## Searching crystals of space group P4/mmm for a chosen formation energy

Using PBEsol in SIESTA, we calculate the formation energy of 9 crystals of space group P4/mmm one at a time until one reaches -1.583 eV/atom, within 0.060 eV/atom.

We already know the mean nearest-neighbour distance of each candidate from previous calculations. The values are as follows.

| candidate | mean nearest-neighbour distance (Å) |
|---|---|
| ZrHfC2 | 2.322 |
| InHF2 | 1.983 |
| MnFePd6 | 2.697 |
| LuYTl6 | 3.291 |
| Mn2ZnNi | 2.498 |
| TiVAl2 | 2.713 |
| MgSnTe2 | 3.071 |
| AgMo3 | 2.712 |
| Sr2VInO6 | 2.097 |

Among crystals of space group P4/mmm, a larger mean nearest-neighbour distance mostly goes with a higher formation energy, according to earlier results. This guides our next pick. The first candidate is MgSnTe2. It gives -0.547 eV/atom. Since the value lies above the target, we move to a smaller mean nearest-neighbour distance and take Mn2ZnNi, at 2.498 Å. It yields 0.026 eV/atom. Contrary to the rule of thumb, Mn2ZnNi takes us further from the target. Clearly, the mean nearest-neighbour distance is not all that counts. We need a lower value, so we choose InHF2, with a smaller mean nearest-neighbour distance of 1.983 Å. Its result is -1.585 eV/atom. This is the crystal we are looking for, so the search stops here.